## Finding the pressure that gives H4CSN2 (Pnma) the wanted band gap

I want to find the pressure at which H4CSN2 (Pnma) has a band gap of 4.21 eV, to within 0.02 eV. The runs use HSE06+D3 in VASP 6.6.1. The setup allows runs at 0, 1.5, 3 and 4.5 GPa, with no settings in between or beyond these.

I start at 0 GPa, which gives 4.61 eV. The value from the first run, taken at an end of the range, was too high. The settings left to try all lie on the same side of it. Of these, 3 GPa is next, with a result of 4.30 eV. The straight line through the two latest points crosses the target at roughly 3.9 GPa. At 4.5 GPa, the nearest setting, the value is 4.21 eV. With this result inside the tolerance, the search is complete after three runs.